The task is to find the strain along [0001] under uniaxial stress that brings the uniaxial stress of Si2GeC (R3m) to -3.00 GPa, within 0.60 GPa. Each run uses PBE in VASP. Only the settings -3, -1.5, +1.5 and +3 % are available for this search.

A first run at +1.5 % returns 2.24 GPa. The current value is too high. It is known that more stretching needs more tensile stress. This points the search to -3 %, and the run there gives -5.92 GPa. A straight line through the two latest results meets the target near -1.4 %. The closest available setting is -1.5 %, which gives -2.61 GPa. This result is close enough to -3.00 GPa, and the search ends after three runs.